Matching a required mean nearest-neighbour distance within a set of crystals that contain sulfur

This search looked for a crystal among 16 crystals that contain sulfur whose mean nearest-neighbour distance was 2.6270 Å to within 0.0200 Å. Each candidate was calculated separately with r2SCAN in VASP.

The candidates and their known mean atomic mass were as follows.

| candidate | structure | mean atomic mass (u) |
|---|---|---|
| Cd10Te8SeS | Pm | 113 |
| Bi2SeSI2 | Pmc2_1 | 130 |
| La2TeSO2 | Aem2 | 78 |
| Sn3PbS4 | R-3m | 86 |
| Cu2HgSiS4 | Pmn2_1 | 61 |
| KSbS2 | C2/c | 56 |
| ScTlS2 | P6_3/mmc | 78 |
| TiPbS3 | P4mm | 70 |
| Zn3Hg3TeS5 | P3m1 | 90 |
| CdHgS2 | Cm | 94 |
| CaCu2GeSe2S2 | C2 | 58 |
| Zn2Cd2TeS3 | Pmmm | 72 |
| Ag2S | P2_12_12_1 | 83 |
| MgAlGaS4 | R3m | 36 |
| MgAlIn3CdS8 | R3m | 55 |
| MgCd2HgTe2S2 | Cm | 96 |

Candidates were picked using a trend seen in earlier results for crystals that contain sulfur, where those with a higher mean atomic mass mostly showed a larger mean nearest-neighbour distance.

Zn3Hg3TeS5 was calculated first and gave 2.4141 Å. The result was below the target, so the next candidate had a higher mean atomic mass. This was Cd10Te8SeS (113 u), which gave 2.7598 Å. The last two results, joined by a straight line, suggested a mean atomic mass of about 104 u. The next run was therefore for MgCd2HgTe2S2, at 96 u, and gave 2.6294 Å. With a result within the tolerance around the target of 2.6270 Å, this crystal was taken as the match after three runs.